### Finding the biaxial strain in the (001) plane at which Ba2ZrTiO6 (Fm-3m) has the band gap we want

The goal is a band gap of 1.969 eV for Ba2ZrTiO6 (Fm-3m), within 0.020 eV. We look for the biaxial strain in the (001) plane that gives it. The runs use PBEsol in SIESTA. Nothing between the listed points is computed. The available settings are 0, +1.5, +3 and +4.5 %.

First try: 0 %. That gives 2.294 eV. With the extreme setting yielding an excessive value in the first run, the remaining candidates all lie on a single side. The subsequent calculation at +3 % returns 2.079 eV. From a straight line through the last two runs, the target sits at roughly +4.5 %. Running at +4.5 %, the closest option, gives 1.983 eV. That result falls inside the tolerance. The search ends here, with three runs in total.

Every run described above is in the next table. The rows follow the order of the runs.

```
strain (%)  band gap (eV)
0                   2.294
3                   2.079
4.5                 1.983
```